**Screening of crystals of space group C2/m for a target maximum zone-centre phonon frequency without LO shift**

Among 13 crystals of space group C2/m, a crystal with a maximum zone-centre phonon frequency without LO shift of 143.7 cm⁻¹ ± 20.0 cm⁻¹ is sought. Candidates are calculated one by one with PET-OMat-S+D3(BJ) in UPET. The following table gives the mean atomic mass, known beforehand, for every candidate.

```
candidate	mean atomic mass (u)
GaAuBr4	97.72
Sb2Te2Se	115.54
GaSe	74.35
HfSn2S6	67.59
Y3Sc4N7	38.90
Ga2O3	37.49
AlGaInN3	42.26
ZrHfN2Cl2	61.44
CuBiCl4	69.05
Y2ScGaN4	43.56
Bi4Sb2Te9	148.52
PtSnSe2S2	89.31
CuAsCl4	46.71
```

For crystals of space group C2/m, earlier results indicate that the maximum zone-centre phonon frequency without LO shift is mostly lower when the mean atomic mass is higher. This is used to select candidates.

ZrHfN2Cl2 is taken first. Result: 721.5 cm⁻¹. The result is too high. Bi4Sb2Te9, with a higher mean atomic mass of 148.52 u, follows and gives 151.6 cm⁻¹. With a deviation from 143.7 cm⁻¹ inside the tolerance, this crystal is the one sought.